Finding a target formation energy within crystals of space group P-43m

The search covers 8 crystals of space group P-43m. Goal: a formation energy of -0.474 eV/atom, within 0.020 eV/atom. Each candidate is run separately with PBEsol+D3(BJ) in VASP 6.6.1.

For each candidate, earlier calculations have already given the volume per atom:

| candidate | volume per atom (Å³) |
|---|---|
| Al4AsP3 | 20.54 |
| Cd4Se3S | 26.51 |
| Ga4SbAs3 | 23.36 |
| In4SbAs3 | 28.88 |
| Cd3PbTe4 | 36.02 |
| Al4SbAs3 | 23.77 |
| Hg3PbTe4 | 36.23 |
| Cd4Te3S | 30.56 |

The choice rests on earlier results for crystals of space group P-43m. There, the formation energy is mostly higher where the volume per atom is larger.

1. A first run on In4SbAs3 returns a formation energy of -0.075 eV/atom.
2. Above target, so Al4AsP3 is chosen for its smaller volume per atom of 20.54 Å³. It yields -0.470 eV/atom.

That matches -0.474 eV/atom within the tolerance, so this is the crystal.